For TaGe2Sb (R3m) I wanted the biaxial strain in the (0001) plane at which the volume per atom reaches 21.7 Å³, within 0.1 Å³. I searched for it with PBE calculations in CP2K. Runs can be done at 0, +1, +2 and +3 % and at no other setting.

I started at 0 %, which gave 21.5 Å³.

The value so far is too low. Since stretching a crystal usually gives it more volume, I moved to +2 %, which gave 22.1 Å³.

Following a straight line through the last two runs leads to about +0.7 %. The nearest available setting, +1 %, gave 21.8 Å³.

Since this lies within the tolerance, no further runs were needed. The search took three runs in total.

All runs mentioned so far are listed below in the order in which they were run.

```
strain (%)  volume per atom (Å³)
0                           21.5
2                           22.1
1                           21.8
```